Calculations with PET-MAD-S 1.6+D3(BJ) in UPET 0.3.1 are used to find the biaxial strain in the (0001) plane at which the volume per atom of Ti3Cu2P6TeO24 (R3) is 12.80 Å³, within 0.04 Å³. Runs can be performed at -3, -1.5, 0, +1.5 and +3 % and at no other settings.

The initial run is made at −1.5 % and yields 12.40 Å³. The current value is too low. It is known that stretching a crystal usually gives it more volume. The search therefore moves to 0 %, which yields 12.60 Å³. Linear estimation from the last two results places the target near +1.5 %. The closest setting available is +1.5 %, where the value is 12.78 Å³. With this result inside the tolerance, the search ends.